The volume per atom of Sb2Te3 (R-3m) depends on the pressure. Target: 30.8 Å³, tolerance 0.1 Å³. Each run is a PBE+D3(BJ) calculation in VASP. The run grid is fixed at 0, 1, 2 and 4 GPa. Points between these settings cannot be run.

The first run is at 0 GPa. It gives 31.4 Å³. The value so far is too high. Since pressure lowers the volume per atom, the next setting is 2 GPa. It gives 30.2 Å³. A straight line through the last two runs reaches the target at about 1.0 GPa. The nearest available setting is 1 GPa. It gives 30.8 Å³. The result is close enough to 30.8 Å³. The search ends here, after three runs.